The volume per atom of MgC2 (rutile) should come to 12.87 Å³, within 0.04 Å³. Runs with PBEsol in the unnamed plane-wave code search for the biaxial strain in the (110) plane that gives it. We can run at -0.8, 0, +0.8 and +1.6 % only.

Starting at +0.8 % gives 12.77 Å³. The value so far is too low. Since stretching a crystal usually gives it more volume, the next run uses +1.6 %, which gives 12.95 Å³. The search ends without a match. Of +0.8 % and +1.6 %, whose results enclose the target 12.87 Å³, +1.6 % is closer with 12.95 Å³, but still outside tolerance. A linear estimate places the target at about +1.24 %.